For Hf2Cu (I4/mmm), the volume per atom should reach 18.65 Å³, within 0.03 Å³. The task is to find the biaxial strain in the (001) plane at which this happens. Each run is an r2SCAN calculation in the unnamed code. The calculations can only be done at -1.6, -0.8, 0, +0.8 and +1.6 %.

The search begins at 0 %. Here the result is 18.53 Å³. So far the result is too low. Since stretching a crystal usually gives it more volume, the next setting should be +1.6 %. The run with +1.6 % gives 18.81 Å³. I drew a straight line through the last two results. It meets the target at about +0.69 %. The nearest setting is +0.8 %, which gives 18.67 Å³. The result matches 18.65 Å³ within the tolerance. So the search stops after three runs.